The task is to find, among 10 crystals that contain silicon, a crystal with a band gap of 3.2 eV, within 0.1 eV. The band gap is computed for one candidate after another, using LDA in SIESTA 5.4.2. The crystal structures were relaxed beforehand with PBE. We already have the mean atomic mass for each crystal. It is shown in the table.

| candidate | mean atomic mass (u) |
|---|---|
| SiGeSnAs4 (P2) | 74.16 |
| HfTiSi2C4 (P3m1) | 41.32 |
| SiGeO4 (P2_1/c) | 27.45 |
| Ni8Si7Ge (Pm) | 46.17 |
| Sr2Si (Pnma) | 67.78 |
| FeCo2Si (Heusler) | 50.45 |
| Hf2CoPd3Si4 (C222) | 84.75 |
| Si3Ge (R3) | 39.22 |
| Sc2Si2O7 (C2/m) | 23.46 |
| Ni3IrSi4 (Pm) | 60.08 |

Earlier results give us a guide for crystals that contain silicon. In them, the mean atomic mass and the band gap mostly move in opposite directions. So a higher mean atomic mass points to a smaller band gap.

1. Step 1: calculate FeCo2Si. The result is 0.0 eV.
2. That value is too low. A lower mean atomic mass should help, so we try Sc2Si2O7 (23.46 u). The result is 4.1 eV.
3. We draw a straight line through the last two results. It reaches the target near a mean atomic mass of 29.38 u. The closest candidate left is SiGeO4 (27.45 u), which gives 2.4 eV.

Step one is to fix the range. By the search rule and the results so far, the mean atomic mass of the wanted crystal lies between 23.46 u and 27.45 u. Step two is to compare the untried candidates with this range. No candidate falls within it. The closest result stays with SiGeO4, at 2.4 eV.